The aim is to find the strain along [001] under uniaxial stress at which NiPd2IrGe2 (P-4m2) has a volume per atom of 14.890 Å³, to within 0.005 Å³. Calculations were carried out with PBE in VASP 6.6.1. Calculations are available only at -1.6, -0.8, 0, +0.8 and +1.6 %.

The first run, at 0 %, gives 14.915 Å³.

So far the value is too high. It is known that stretching a crystal usually gives it more volume. The search therefore continues with -1.6 %, and the result is 14.864 Å³.

From a linear estimate based on the last two runs, about -0.78 % is expected to give the target. The calculation is therefore run at -0.8 % and returns 14.889 Å³.

This agrees with the target of 14.890 Å³ within the tolerance, and the search ends after three runs.

For reference, the runs are summarised below in the order of their execution.

```
strain (%)  volume per atom (Å³)
0                         14.915
-1.6                      14.864
-0.8                      14.889
```